Calculations with LDA, performed in Quantum ESPRESSO 7.5, are used to find the biaxial strain in the (0001) plane that brings the band gap of GaIn2N3 (P-3m1) to 0.165 eV within 0.010 eV. The crystal structures were relaxed beforehand with PBEsol. The settings accessible to the calculations are restricted to -2, -1, 0 and +1 %.

The search is started at -1 %, which yields 0.379 eV. As the value is too high and one run gives no indication of the direction to take, the calculation is repeated at -2 %, yielding 0.413 eV. Since the previous step was in the wrong direction, a run on the other side is made at 0 %, yielding 0.279 eV. A linear estimate from the last two runs places the target at about +1.7 %. The calculation is therefore performed at +1 %, the closest available setting, and yields 0.170 eV. This is within the tolerance of the target, 0.165 eV, and the search was ended after four runs.